This section determines the pressure at which Mg3Zn2O5 (R-3m) has a lattice parameter a of 3.0163 Å, to within 0.0020 Å, using PBE calculations in VASP. Only a fixed set of settings could be run, namely 0, 2, 4 and 8 GPa.

The starting point was 0 GPa, where the value came out as 3.0300 Å.

It is known that pressure usually shortens the lattice parameters. Because the current value was too high, this pointed to 4 GPa as the next setting, and the run there gave 3.0055 Å.

A linear estimate from the last two results puts the target near 2.2 GPa. I used the closest available setting, 2 GPa, which gave 3.0174 Å.

With this value inside the tolerance, I ended the search, having made three runs.